### Which of the films that contain indium has the wanted ionisation energy

We seek, among 8 films that contain indium, one with an ionisation energy of 5.3 eV (tolerance 0.1 eV). Candidates are calculated one by one with r2SCAN in VASP. From earlier calculations, the band gaps of the candidates are as follows.

| candidate | crystal structure | film | band gap (eV) |
|---|---|---|---|
| Al2InSb3(11-20) | P3m1 | 8.9 Å | 1.1 |
| InGaZnO4(11-20) | R3m | 6.6 Å | 2.1 |
| In3SbP2(010) | Imm2 | 6.4 Å | 0.3 |
| AlGaIn4As6(010) | Cm | 18.9 Å | 0.9 |
| Ga3InSb2As2(11-20) | P3m1 | 4.3 Å | 1.7 |
| AlGaIn3Sb5(11-20) | R3m | 9.0 Å | 1.0 |
| ScAl2InN4(11-20) | P3m1 | 8.3 Å | 1.8 |
| ScInCu2O4(11-20) | P-3m1 | 6.5 Å | 0.9 |

Among films that contain indium, a larger band gap has mostly gone with a higher ionisation energy in earlier results, and we use this to choose.

First, AlGaIn3Sb5(11-20): 4.9 eV. The value is too low. Moving to a larger band gap, Ga3InSb2As2(11-20) (1.7 eV) gives 5.5 eV. Too high, so Al2InSb3(11-20) is tried next, with its smaller band gap of 1.1 eV. Result: 5.0 eV. Conclusion: the search, which took three runs, did not turn up a suitable crystal. By the guiding rule and the values obtained, the band gap ought to lie between 1.1 eV and 1.7 eV. No untried candidate is in that range. The result nearest to it came from Ga3InSb2As2(11-20), at 5.5 eV.